Calculations with PET-MAD-S 1.6 in UPET 0.3.1 are used to identify, among 11 crystals that contain germanium, a crystal with an elastic constant C33 of 181 GPa, within 5 GPa. Candidates are taken one at a time. The table below lists the mean nearest-neighbour distance of each candidate as obtained in earlier calculations.

```
candidate  structure  mean nearest-neighbour distance (Å)
SiGeSn2          R3m                               2.5957
GeSe             R3m                               2.6377
Si3Ge9Sn4       P3m1                               2.5003
MgGeSe2         P3m1                               2.6434
TaSi2Ge2C       P3m1                               2.1740
Ge2PbSe3       P-3m1                               2.8803
Cu2GeSbP        P4mm                               2.5248
MoGePbO6        P312                               1.9741
Si3Ge          P-4m2                               2.3702
WSiGe         P4/nmm                               2.5953
VAlGe2           R3m                               2.4859
```

Previous results for crystals that contain germanium show mean nearest-neighbour distance and elastic constant C33 varying in opposite directions in most cases, those with a larger mean nearest-neighbour distance having a lower elastic constant C33. This was used to direct the search.

1. The search begins with VAlGe2, which gives 109 GPa.
2. The result lies below the target, so Si3Ge, whose mean nearest-neighbour distance is smaller at 2.3702 Å, is calculated next. It yields 133 GPa.
3. From the last two results, a linear estimate gives a mean nearest-neighbour distance of roughly 2.1388 Å. The nearest remaining candidate, TaSi2Ge2C, has 2.1740 Å and gives 200 GPa.

Within the set of candidates, the search produced no match. According to the results and the rule governing the search, a mean nearest-neighbour distance between 2.1740 Å and 2.3702 Å would be required. No untried candidate has a value in this interval. The result closest to it was 200 GPa, for TaSi2Ge2C.